Calculations with VASP 6.6.1 at the rev-vdW-DF2 level are used to find the biaxial strain in the (0001) plane at which Ge2PbC (P3m1) has a mean nearest-neighbour distance of 2.190 Å ± 0.001 Å. The permitted settings are -3, -2, -1 and 0 %. No other values can be requested.

Run 1: 0 %, result 2.215 Å. Value so far: too high. Physically, stretching a crystal usually moves its atoms apart. The search therefore moves to -1 %, with the result 2.207 Å. From the last two points, a straight line predicts the target at about -3.1 %. Running at -3 %, the nearest available value, gives 2.190 Å. That lies within the tolerance, so no further runs are made.